**Shear modulus target across crystals that contain carbon**

Goal: among 10 crystals that contain carbon, find one with a shear modulus of 148.4 GPa, within 7.0 GPa. Shear modulus is calculated one candidate at a time with MACE-MPA-0 in MACE 0.3.16.

Volume per atom of the candidates, from earlier calculations:

<table>
<tr><th>candidate</th><th>volume per atom (Å³)</th></tr>
<tr><td>ZrTi2VC2N2 (P2/m)</td><td>10.34</td></tr>
<tr><td>Ti2Nb2CN3 (I4/mmm)</td><td>10.28</td></tr>
<tr><td>HfTaNb2C4 (Cmmm)</td><td>11.59</td></tr>
<tr><td>Ta4GeSnC4 (P3m1)</td><td>15.63</td></tr>
<tr><td>HfTaC2 (P4/nmm)</td><td>11.77</td></tr>
<tr><td>Zr3C2N (P6_322)</td><td>12.73</td></tr>
<tr><td>GeC3 (P-4m2)</td><td>8.74</td></tr>
<tr><td>Hf4ZnPbC2 (P-6m2)</td><td>17.15</td></tr>
<tr><td>Sn3CO8 (C2)</td><td>12.91</td></tr>
<tr><td>Al2CO (I-42d)</td><td>11.48</td></tr>
</table>

Guide for the selection: in earlier results for crystals that contain carbon, volumes per atom and shear moduli mostly move in opposite directions.

1. The first crystal calculated is Ta4GeSnC4, with a shear modulus of 24.6 GPa.
2. The result is below target, so Al2CO, with a smaller volume per atom of 11.48 Å³, is next. It gives 84.3 GPa.
3. This lies below the target. A crystal with a smaller volume per atom is tried next: GeC3, at 8.74 Å³. The result is 157.2 GPa.
4. The result is above target, so Ti2Nb2CN3, with a larger volume per atom of 10.28 Å³, is next. It gives 149.5 GPa.

Match found after four runs: this is the crystal that was sought.